The aim is to find the pressure at which the lattice parameter c of SrZr2PbO6 (Pmm2) reaches 4.1717 Å, within 0.0050 Å. Calculations with PBE in VASP are used to answer this. Runs can be performed at 0, 2.5, 5 and 7.5 GPa, and at no settings in between.

The search begins at 0 GPa, with a result of 4.2718 Å. At this point the result is too high. It is known that pressure usually shortens the lattice parameters. This points the search toward 2.5 GPa, where the value is 4.2303 Å.

A linear estimate from the last two results places the target near 6.0 GPa, so the next run is at 5 GPa, the closest available setting. It yields 4.1993 Å. According to a straight line through the previous two runs, the target lies at about 7.2 GPa. At 7.5 GPa, the setting closest to this, the calculation gives 4.1736 Å. This is within the tolerance of the target, so the search ends here.